**Picking one of the crystals that contain barium by its band gap**

Our question: which of 8 crystals that contain barium has a band gap of 0.8 eV, within 0.1 eV? We calculate the band gap for one candidate at a time, with PBE in GPAW. Earlier calculations give the formation energy of each candidate. They are listed below.

| candidate | formation energy (eV/atom) |
|---|---|
| Ba4ZrHf2TiO12 (I4mm) | -3.2343 |
| BaTiInSi2 (Cmmm) | -0.1890 |
| BaZrSnPbO6 (F-43m) | -2.3353 |
| Ba3Zn3As2TeO14 (P321) | -1.8445 |
| Ba2LaTaO6 (C2/m) | -3.0651 |
| BaCaZrTiO6 (F-43m) | -3.1240 |
| Ba2LaTaO6 (R-3) | -3.0644 |
| BaCoSnTe4 (I-4) | -0.4327 |

For crystals that contain barium, past results show a trend. When the formation energy is higher, the band gap is mostly smaller. We let this guide the search. Our first calculation is for BaZrSnPbO6. It gives 3.1 eV. Above the target, so the next candidate should have a higher formation energy. BaCoSnTe4, at -0.4327 eV/atom, gives 0.0 eV. With the result below the target, the search moved to Ba3Zn3As2TeO14, whose formation energy is lower at -1.8445 eV/atom, and obtained 2.4 eV. After three runs, the search stops here. The results so far and the search rule point to a formation energy between -1.8445 eV/atom and -0.4327 eV/atom. None of the untried candidates has a value in that range. The closest result was that of BaCoSnTe4, at 0.0 eV.